Locating a specified maximum zone-centre phonon frequency without LO shift among crystals that contain arsenic

The search covers 11 crystals that contain arsenic. Target: a maximum zone-centre phonon frequency without LO shift of 209.14 cm⁻¹, tolerance 10.00 cm⁻¹. Each candidate is calculated separately with r2SCAN+rVV10 in the unnamed plane-wave code. For each candidate, bulk modulus is already available from earlier calculations:

| candidate | structure | bulk modulus (GPa) |
|---|---|---|
| RbPb2AsBr2 | P-6m2 | 32 |
| TiAsCl | P3m1 | 32 |
| In3As2P | Imm2 | 64 |
| Cd2AsI | P3m1 | 29 |
| Bi5AsTe3Se3 | P3m1 | 36 |
| PbAs2Te2Se2 | R-3m | 37 |
| AlGaSbAs | R3m | 65 |
| Al4As3P | Amm2 | 81 |
| Al3As2P | P3m1 | 82 |
| Ca4As2O | I4/mmm | 64 |
| Al3As2P | Imm2 | 82 |

Guide for crystals that contain arsenic: a higher bulk modulus mostly means a higher maximum zone-centre phonon frequency without LO shift, according to earlier results. First run: Al4As3P, giving 407.96 cm⁻¹. The last value is too high. Moving to a lower bulk modulus, the next candidate is PbAs2Te2Se2, with 37 GPa. It gives 213.80 cm⁻¹. This crystal is the one sought. The search is complete.